### A target minimum direct gap among crystals of three elements

Our search covers 12 crystals of three elements. The target is a minimum direct gap of 1.69 eV with a tolerance of 0.10 eV. Each step is one calculation with LDA in VASP. These results rest on structures relaxed with PBE, which is another method than the one used here.

We start from what is known. The following table lists the mean atomic mass of each candidate.

```
candidate  structure  mean atomic mass (u)
ZrRuN2          R-3m                 55.08
CsPbBr3         Amm2                115.96
InHO2         Pmn2_1                 36.96
CsAu2Br3        Cmcm                127.76
ZrSO          P4/nmm                 46.43
NaGeI3        P2_1/m                 95.26
ZrSi2O6         C222                 27.04
Mg4CBr4       I4/mmm                 47.65
GeSiC2           R3m                 31.18
TiWO5           I4mm                 44.53
Si3Se2O4          C2                 34.02
AlGaO3           R-3                 28.94
```

For crystals of three elements, earlier results suggest a pattern. Where the mean atomic mass is higher, the minimum direct gap is mostly smaller. We let this guide the search.

The first candidate is TiWO5, which gives 0.58 eV. The result falls short of the target. So we look for a lower mean atomic mass and take ZrSi2O6, with 27.04 u. Its result is 5.02 eV. The last two results define a straight line. It reaches the target at a mean atomic mass of roughly 40.16 u, so we take InHO2, with 36.96 u. The result is 1.65 eV. That is close enough to 1.69 eV, and the search ends with this crystal.